For CsAg2Br3 (Cmcm), the density depends on the share of Br replaced by Cl. Runs with r2SCAN in VASP are used to find where it equals 4.186 g/cm³, within 0.030 g/cm³. Only the settings 0, 33.3, 66.7, 83.3 and 100 % can be computed.

The search starts at 0 %, where the value is 4.678 g/cm³. With the first run at the edge of the range and its value too high, one side of the range is closed. The next run is at 66.7 %. Its value is 4.328 g/cm³. The last two runs define a straight line. It meets the target at roughly 94 %, so the next run is at 100 %. The value is 4.091 g/cm³. A straight line through the last two runs reaches the target at about 87 %. The nearest available setting is 83.3 %, and it gives 4.206 g/cm³. This value is close enough to the target of 4.186 g/cm³. No further run is needed.